We look for the share of Al replaced by Ga that gives Al2O3 (C2/m) a lattice parameter c of 5.644 Å, within 0.009 Å. Each run is a PET-OMAD-S+D3(BJ) calculation in UPET 0.3.1. Runs were possible at a fixed set of settings only. These were 0, 25, 50, 75 and 100 %.

The search begins at 75 %, with a result of 5.761 Å. The result is above the target. We need a second point to learn the direction. At 50 %, we get 5.711 Å. A linear estimate puts the target at roughly 16 %. We try 25 %, the nearest setting, and get 5.673 Å. A linear estimate from the last two results points to about 6 %. We run the closest setting, 0 %, and get 5.627 Å. The search ends without a match. The target of 5.644 Å lies between the results for 0 % and 25 %, two neighbouring settings. Neither result is within the tolerance. The closest is 0 %, with 5.627 Å. A straight line between the two results reaches the target at about 9 %.